The aim of this part is to find the pressure at which the density of KYS2 (R-3m) reaches 3.19 g/cm³, to within 0.02 g/cm³, using PBEsol calculations in Quantum ESPRESSO. Only the settings 0, 2, 4 and 6 GPa were available for the runs.

Starting at 2 GPa, the calculation returns 3.32 g/cm³.

It is known that pressure raises the density. As the current value was too high, this pointed towards 0 GPa, and that run returned 3.20 g/cm³. This meets the target of 3.19 g/cm³ within the tolerance, which brought the search to an end.